Using PBE in VASP, we look for the volume per atom at which the pressure of Ni (diamond) equals −3 GPa to within 1 GPa. Keep in mind that calculations are available only at 15.89, 16.552, 17.214 and 17.876 Å³, so the answer has to be one of these settings.

Starting at 16.552 Å³, we find 0 GPa. So far the result is too high. Recall that a smaller volume means a higher pressure. Following that, we try 17.214 Å³ next and obtain −3 GPa. This meets the target of −3 GPa within the tolerance, so no further runs are needed.